## A target shear modulus among crystals of space group P4/nmm

Which of 15 crystals of space group P4/nmm has a shear modulus of 158.8 GPa, within 5.0 GPa? We compute the shear modulus one candidate at a time with PET-OMAD-S in UPET.

Below are the mean nearest-neighbour distances of the candidates, as found in earlier calculations.

| candidate | mean nearest-neighbour distance (Å) |
|---|---|
| KMgBi | 3.2037 |
| NaMgBi | 3.0530 |
| KNaTe | 3.2428 |
| NaFeAs | 2.5312 |
| SrAgTeF | 2.6852 |
| ZrAg | 2.8740 |
| MgAlSi | 2.6420 |
| CsMgBi | 3.2760 |
| NaMgAs | 2.7774 |
| TaMoN | 2.1771 |
| RbMgBi | 3.2419 |
| VWN | 2.1043 |
| CaZnAsF | 2.4414 |
| BaMgSi | 3.0039 |
| KLiSe | 2.8493 |

Earlier results show that, for crystals of space group P4/nmm, the shear modulus is mostly lower when the mean nearest-neighbour distance is larger. This guides which candidate comes next.

Starting with KLiSe, the shear modulus comes out as 15.4 GPa. Since the value is too low, we pick TaMoN with its smaller mean nearest-neighbour distance (2.1771 Å) and obtain 160.1 GPa. The target, 158.8 GPa, is met within tolerance, so the search ends with this crystal after two runs.